I want to find, among 10 crystals of space group P3m1, one with a maximum zone-centre phonon frequency without LO shift of 309 cm⁻¹, within 20 cm⁻¹. I compute the candidates one after another with PBE in ABINIT.

The table below lists the bulk modulus of each candidate, taken from earlier calculations.

| candidate | bulk modulus (GPa) |
|---|---|
| AlGaSbAs | 54.8 |
| Al3P2N | 97.1 |
| MgSnN2 | 113.7 |
| YScInN3 | 168.3 |
| Al2PN | 111.1 |
| MgZn2SeS2 | 59.8 |
| ScAl2InN4 | 154.6 |
| MgGeN2 | 127.8 |
| AlGaSbP | 60.4 |
| AlGaInP3 | 71.8 |

In earlier results for crystals of space group P3m1, the ones with a higher bulk modulus have mostly shown a higher maximum zone-centre phonon frequency without LO shift. This guides which candidate I try next. My first calculation is for AlGaSbP. It gives 365 cm⁻¹. Since the result exceeds the target, I choose AlGaSbAs, with a lower bulk modulus of 54.8 GPa. It yields 311 cm⁻¹. With this crystal the target is met, and I end the search after two runs.